### Pressure required for a given lattice parameter c in TiTa5Ru6 (P2/m)

The pressure giving a lattice parameter c of 7.96 Å ± 0.01 Å for TiTa5Ru6 (P2/m) is sought. Runs are made with PBE in VASP 6.6.1. Runs are possible only at the following settings: 0, 3, 6 and 12 GPa.

A first run at 0 GPa gives 7.99 Å. The value so far is too high. Since pressure usually shortens the lattice parameters, the next setting was taken on the side this indicates: 6 GPa, which gave 7.93 Å.

The linear estimate is about 3.0 GPa. Nearest setting: 3 GPa. Result: 7.96 Å. The result lies within the tolerance of the target, so the search was ended after three runs.